## WO2 (P4_2/mnm): finding the biaxial strain in the (001) plane that gives the wanted mean nearest-neighbour distance

Goal: a mean nearest-neighbour distance of 2.0075 Å for WO2 (P4_2/mnm), within 0.0040 Å, by adjusting the biaxial strain in the (001) plane. Calculations: PET-OMAD-S, UPET. The only settings available for runs are -2.4, -1.2, 0, +1.2 and +2.4 %.

I began with 0 % and got 1.9666 Å.

The result so far is too low. Since stretching a crystal usually moves its atoms apart, I moved to +2.4 %, which gives 2.0080 Å.

That is within the tolerance, so the search ends here.